## YSc4In3N8 (Pm) and biaxial strain in the (001) plane: a step-by-step search for a wanted density

In this example we want to find the biaxial strain in the (001) plane at which the density of YSc4In3N8 (Pm) comes to 6.403 g/cm³, within 0.020 g/cm³. We answer this with calculations using PBEsol in VASP. Only -2, -1, 0, +1 and +2 % are available as settings for the runs, and any answer must be chosen from among them.

A first run at 0 % gives us 6.209 g/cm³.

Because the current value is too low, we need to push it the other way. Here a basic physical fact helps: stretching a crystal usually lowers its density. Following it, we choose -1 % and obtain 6.301 g/cm³.

A linear estimate from the last two runs points to roughly -2.1 %. The nearest setting we can use is -2 %, which gives 6.395 g/cm³.

This is close enough to 6.403 g/cm³ to count as a match, so no further runs are needed. In total we made three runs.